**Which of the crystals of four elements has the wanted minimum direct gap**

To find which of 15 crystals of four elements had a minimum direct gap of 3.13 eV (tolerance 0.09 eV), I calculated the minimum direct gap candidate by candidate using the unnamed plane-wave code with r2SCAN.

The volume per atom of each candidate was already known from earlier calculations:

```
candidate     structure  volume per atom (Å³)
B4SbAsP2             Cm                 13.69
La2TiZnO6         Fm-3m                 12.14
BeAl2SiP4         I-42m                 18.64
AlIn4As2P3          R3m                 25.69
Mg2CdHg3O6         C2/m                 14.31
Al2CuAgTe4        I-42m                 28.96
ZrSn2Pb3O9         Cmmm                 13.85
Al2InAs2P          P3m1                 23.80
YAl2Ga3N6          P3m1                 12.05
Zn2HgSeS2            Cm                 22.53
SrSc2TiO6           R32                 12.60
AlGaIn2As4        P-4m2                 25.50
Ca2TiSnO6        P4/mmm                 12.22
Ba2SiGeN4           I-4                 15.09
Cs3La3Si2Br4         Cc                 41.34
```

I relied on a trend seen in earlier results for crystals of four elements: a larger volume per atom mostly came with a smaller minimum direct gap. My first pick was Al2CuAgTe4, with a result of 1.01 eV. The result was below the target, so the next candidate needed a smaller volume per atom. I chose La2TiZnO6 (12.14 Å³), which gave 3.10 eV. That was within the tolerance of the target, so this crystal was the one I was looking for.